The aim is to find the biaxial strain in the (0001) plane at which the mean nearest-neighbour distance of MgTi2NiO6 (R3) reaches 1.9141 Å, within 0.0010 Å. Calculations with SevenNet-l3i5+D3(BJ) in SevenNet 0.13.0 are used. Results can be obtained for -1, 0, +1 and +2 %, but not for intermediate or other settings.

The run at 0 % comes first and gives 1.9069 Å.

As the value is too low and stretching a crystal usually moves its atoms apart, the next run uses +2 %. The result is 1.9230 Å.

A linear estimate from the last two runs gives about +0.9 %. The closest setting available is +1 %, which yields 1.9148 Å.

This satisfies the target within tolerance, and the search ends.